Searching crystals of space group C2/m for a target mean nearest-neighbour distance

The question here is which of the 10 crystals of space group C2/m comes to a mean nearest-neighbour distance of 2.29 Å, to within 0.03 Å. Calculations are done one candidate at a time, with PBE in VASP. The table below gives the known mean atomic mass for every candidate.

| candidate | mean atomic mass (u) |
|---|---|
| NaNiO2 | 28.42 |
| TaNbV2O8 | 41.98 |
| NaCrSe2 | 58.23 |
| Cu3AgRu2S6 | 57.75 |
| Ca6AlAu | 58.05 |
| IrTe2 | 149.14 |
| Zr2HfTiS8 | 55.44 |
| ZrNb2N3 | 53.18 |
| ZrHfNb2O8 | 48.63 |
| Na2In2S3 | 53.11 |

Among crystals of space group C2/m, a higher mean atomic mass has mostly gone with a larger mean nearest-neighbour distance in earlier results. The search used this as a guide. Zr2HfTiS8 is calculated first and gives 2.50 Å. As the result exceeds the target, the next candidate has a lower mean atomic mass. TaNbV2O8 (41.98 u) yields 2.00 Å. On a linear estimate the target corresponds to a mean atomic mass of about 49.79 u. Among those left, ZrHfNb2O8 lies closest with 48.63 u. Its result is 2.07 Å. The value is below the target, so ZrNb2N3 is chosen for its higher mean atomic mass of 53.18 u. Its result is 2.20 Å. The search was closed at this point. Its rule, together with the values found so far, narrows the mean atomic mass of the crystal sought to between 53.18 u and 55.44 u. None of the candidates still untried lies within that range, and the closest result remains ZrNb2N3's, at 2.20 Å.